Take NaSn2 (Fmmm). Which thickness of a film with (100) faces gives it a work function of 3.467 eV, to within 0.010 eV? We'll find out by running PBEsol in VASP 6.6.1. We can't pick any setting we like. We can run at 4.7, 7, 9.3 and 11.6 Å, and only there.

Let's begin at 9.3 Å. We get 3.404 eV. We're below the target. Which way to move? One run can't say. So we try 7 Å, and get 3.469 eV. This one is within the tolerance. So we are finished. It took two runs.